Here the search is over 13 single layers for an in-plane Young's modulus of 38.1 N/m, allowing 4.0 N/m. The calculations are done one at a time with MACE-MPA-0+D3(BJ) in MACE.

For each candidate we already have the mean nearest-neighbour distance from earlier calculations:

| candidate | mean nearest-neighbour distance (Å) |
|---|---|
| InTe | 2.8249 |
| WS2 | 2.4113 |
| BiSbTe3 | 3.0495 |
| BP | 1.8302 |
| SnS2 | 2.5853 |
| CdCl2 | 2.6753 |
| Bi2S3 | 2.7858 |
| WSe2 | 2.5428 |
| GaSe | 2.4638 |
| GaInSe2 | 2.5333 |
| MnCl2 | 2.5523 |
| WTe2 | 2.7266 |
| GaInTe2 | 2.6878 |

For single layers, earlier results show that those with a larger mean nearest-neighbour distance mostly have a lower in-plane Young's modulus. That helps decide which candidate to try next.

First up is Bi2S3, and its in-plane Young's modulus is 57.0 N/m. That is too high, so the next candidate should have a larger mean nearest-neighbour distance: InTe, with 2.8249 Å. It gives 38.5 N/m. With this result the crystal counts as a match for 38.1 N/m, and no further candidates need to be checked.